The target is a band gap of 3.82 eV for Cu2SiS3 (Cmc2_1), within 0.01 eV. The corresponding biaxial strain in the (001) plane is located by a sequence of PBE0-1/3 calculations in the unnamed plane-wave code. Runs can be performed at -3, -2, -1 and 0 % and at no other settings.

The search begins at 0 %, where the value is 3.90 eV. The search began at an extreme of the available settings. The value obtained there was too high, which leaves only settings on one side. Of these, −1 % is taken next and gives 3.82 eV. With this result inside the tolerance, the search ends.